# Finding the strain along [0001] under uniaxial stress that gives Au (P6_3/mmc) a chosen volume per atom

Suppose we need the volume per atom of Au (P6_3/mmc) to be 17.914 Å³, within 0.007 Å³. We find the strain along [0001] under uniaxial stress that achieves this by calculating with PET-MAD-S 1.6 in UPET at one setting after another. Keep in mind that the search is limited to the settings -1.5, -0.75, 0, +0.75 and +1.5 %, because runs can only be carried out at these.

To start, we try 0 %, which gives 17.845 Å³. The result so far is too low. Since stretching a crystal usually gives it more volume, the next setting should lie on the side that corrects this, so we ran +1.5 %, which gave 17.911 Å³. This result meets the target within the tolerance, so we stopped the search at this point.